# Change in volume per atom target across point defects in crystals that contain molybdenum

Goal: among 13 point defects in crystals that contain molybdenum, find one with a change in volume per atom of 1.06 %, within 0.20 %. Change in volume per atom is calculated one candidate at a time with PBE+D3(BJ) in the unnamed code. For each candidate, distance to the site's neighbours is already known from earlier calculations:

| candidate | crystal structure | defect | mean distance to neighbours (Å) |
|---|---|---|---|
| NbW2MoS8 | Pmm2 | As-doped, cell of 48 atoms | 2.5460 |
| TaMo3Se2S6 | Pm | N-doped, cell of 24 atoms | 2.0014 |
| WMo3S8 | Cm | Ta-doped, cell of 48 atoms | 2.4375 |
| MoS2 | P6_3/mmc | P-doped, +0.75% biaxial strain in the (0001) plane, cell of 24 atoms | 2.4121 |
| WMoSeS3 | P3m1 | I-doped, cell of 24 atoms | 2.7690 |
| NbMoSe4 | Pmma | As-doped, cell of 24 atoms | 2.5891 |
| TaMo3S8 | P-6m2 | Re-doped, cell of 36 atoms | 2.3885 |
| NbWMo2S8 | Cm | Bi-doped, cell of 24 atoms | 2.9377 |
| ReMo3S8 | Pmm2 | 6.25% Br | 2.6190 |
| W2Mo2Se7S | Cm | P-doped, cell of 24 atoms | 2.4001 |
| WMo3Se3S5 | Cm | Re-doped, cell of 24 atoms | 2.4578 |
| NbMoSe2S2 | P-6m2 | Sb-doped, cell of 24 atoms | 2.9430 |
| TaMoS4 | P-6m2 | I-doped, cell of 24 atoms | 2.8111 |

Guide for the selection: in earlier results for point defects in crystals that contain molybdenum, distances to the site's neighbours and changes in volume per atom mostly rise together.

Run 1, P-doped W2Mo2Se7S: −1.57 %.

This lies below the target. A crystal with a larger distance to the site's neighbours is tried next: I-doped WMoSeS3, at 2.7690 Å. The result is 1.17 %.

Match found after two runs: this is the crystal that was sought.